We search 8 crystals of space group F-43m for a shortest interatomic distance of 2.277 Å within 0.040 Å, running PBEsol in the unnamed code for one candidate after another. Known values of the mean atomic mass for the candidates:

| candidate | mean atomic mass (u) |
|---|---|
| HfZrFe4 | 82 |
| ZrCu5 | 68 |
| CsBH4 | 25 |
| Be5Au | 40 |
| Nb4GaSe8 | 83 |
| Ta4GaSe8 | 110 |
| Cu2Se | 69 |
| ZnSO4 | 27 |

In earlier results for crystals of space group F-43m, the shortest interatomic distance is mostly larger where the mean atomic mass is higher. The search relies on this within these crystals. The search begins with Cu2Se, whose shortest interatomic distance is 2.465 Å. The result is above the target. We move to a lower mean atomic mass and try ZrCu5 (68 u), which gives 2.385 Å. Too high. The next candidate, ZnSO4, has a lower mean atomic mass of 27 u and gives 1.472 Å. The value falls short. Be5Au, with a higher mean atomic mass of 40 u, is tried next and gives 2.143 Å. Status: no hit. The results collected so far and the search rule narrow the mean atomic mass of the wanted crystal to between 40 u and 68 u. None of the candidates not yet run lies inside this window. The closest value was 2.385 Å, for ZrCu5.